Calculations with r2SCAN in VASP 6.6.1 are made for one candidate at a time to find which of 10 crystals that contain lithium has a band gap of 3.6 eV to within 0.3 eV. Structures used here come from an earlier relaxation with PBEsol.

The known mean atomic mass of each candidate is listed below.

```json
[
  {"candidate": "LiCl", "structure": "wurtzite", "mean atomic mass (u)": 21.20},
  {"candidate": "LiGa2Ru", "structure": "Heusler", "mean atomic mass (u)": 61.86},
  {"candidate": "Li2HfMoO6", "structure": "R3", "mean atomic mass (u)": 38.43},
  {"candidate": "LiSiBO4", "structure": "I-4", "mean atomic mass (u)": 15.69},
  {"candidate": "LiInW2O8", "structure": "P2", "mean atomic mass (u)": 51.45},
  {"candidate": "Li3TaTe2Se2", "structure": "F-43m", "mean atomic mass (u)": 76.86},
  {"candidate": "CaLi2PbO4", "structure": "I-42m", "mean atomic mass (u)": 40.64},
  {"candidate": "LiScZn4Ge4", "structure": "P4mm", "mean atomic mass (u)": 60.39},
  {"candidate": "RbLiF2", "structure": "C2/c", "mean atomic mass (u)": 32.60},
  {"candidate": "Li2Ga2Se3S", "structure": "Cm", "mean atomic mass (u)": 52.79}
]
```

Among crystals that contain lithium, a higher mean atomic mass has mostly gone with a smaller band gap in earlier results, and the search uses this to choose the next candidate.

1. Li2Ga2Se3S is calculated first and gives 0.2 eV.
2. Since the result is below target, Li2HfMoO6 is chosen for its lower mean atomic mass of 38.43 u. It gives 3.5 eV.

This is the crystal that was looked for, and the search ends.